Searching crystals that contain oxygen for a target transverse speed of sound

Which of 13 crystals that contain oxygen has a transverse speed of sound of 2.7 km/s, within 0.1 km/s? The transverse speed of sound is calculated for one candidate at a time with SevenNet-l3i5 in SevenNet 0.13.0.

The mean atomic mass of each candidate is already known:

\begin{tabular}{lrr}
\hline
candidate & structure & mean atomic mass (u) \\
\hline
BaSrZr2O6 & Pmm2 & 50.3 \\
LaTi2BiO6 & P4/mmm & 54.0 \\
Mg6ZnO7 & C2/m & 23.1 \\
Zn4CdSnO6 & Cm & 49.1 \\
BaSrTi2O6 & R3m & 41.7 \\
CaNb2PbO6 & P4/mmm & 52.9 \\
NaAuO & P4/mmm & 78.7 \\
HgPbO3 & R32 & 91.2 \\
VMnO4 & Cmmm & 28.3 \\
Zn2CdSnO4 & P1 & 53.2 \\
CaHf4Zn2SnO12 & Immm & 59.8 \\
SrCaIr2O6 & Amm2 & 60.8 \\
ZrHfGe2O8 & P-1 & 45.2 \\
\hline
\end{tabular}

Earlier results for crystals that contain oxygen show that a higher mean atomic mass mostly goes with a lower transverse speed of sound. This guides the choice among the candidates. Zn4CdSnO6 goes first and gives 1.9 km/s. The result lies below the target. Next is VMnO4, with a lower mean atomic mass of 28.3 u. It gives 4.1 km/s. The linear estimate from the last two results is a mean atomic mass of about 41.5 u. Among the remaining candidates, BaSrTi2O6 is nearest, with 41.7 u. The result is 2.7 km/s. This is the crystal that was sought. The search ends.